Task: among 10 crystals of space group P4_2/mnm, find one with a density of 9.78 g/cm³, within 0.10 g/cm³. The density is calculated one candidate at a time with PBE in VASP 6.6.1. For all candidates, the mean atomic mass is available beforehand:

| candidate | mean atomic mass (u) |
|---|---|
| AlN | 20.5 |
| CdTe | 120.0 |
| BN | 12.4 |
| BAs | 42.9 |
| InP | 72.9 |
| Ho2O | 115.3 |
| Be | 9.0 |
| GaN | 41.9 |
| Rb2Si | 66.3 |
| CrO2 | 28.0 |

Among crystals of space group P4_2/mnm, those with a higher mean atomic mass mostly have a higher density, according to earlier results. The choice follows that.

Starting with CrO2 gives 4.83 g/cm³. The last result is below the target, so the search moves to a higher mean atomic mass. Ho2O, with 115.3 u, gives 9.80 g/cm³. Ho2O meets the target with 9.80 g/cm³, after two runs.